Screening crystals that contain magnesium for a desired formation energy

Calculations with PBEsol in GPAW 26.7.0 are used to find, among 10 crystals that contain magnesium, a crystal with a formation energy of -0.3006 eV/atom, within 0.0600 eV/atom. The candidates are treated one at a time.

The table below gives the mean atomic mass of the candidates, known before the search begins.

\begin{tabular}{lrr}
\hline
candidate & structure & mean atomic mass (u) \\
\hline
CaMgS2 & R-3m & 32.13 \\
MgFeF4 & Cmmm & 26.02 \\
MgZnHg6Te6SeS & R3m & 135.62 \\
Mg2ZnCdTe4 & P-4m2 & 92.10 \\
Cs2MgCdBr6 & P-6m2 & 88.20 \\
MgZnCd2Se4 & Pm & 78.80 \\
Mg2Cd3Te3Se2 & Cm & 92.66 \\
MgZn2Se3 & Imm2 & 65.33 \\
Mg3ZnCd2Se6 & P1 & 69.75 \\
MgHgSbBr & R3m & 106.64 \\
\hline
\end{tabular}

The choice of candidates draws on earlier results for crystals that contain magnesium, which indicate that a higher mean atomic mass mostly goes together with a higher formation energy.

The first candidate is Mg2ZnCdTe4, with a formation energy of -0.5902 eV/atom.

Since the result falls short of the target, the next candidate is chosen with a higher mean atomic mass. This is MgHgSbBr, with a mean atomic mass of 106.64 u, and its calculation yields -0.3418 eV/atom.

The result matches the target of -0.3006 eV/atom within the tolerance, so this crystal is identified as the one sought.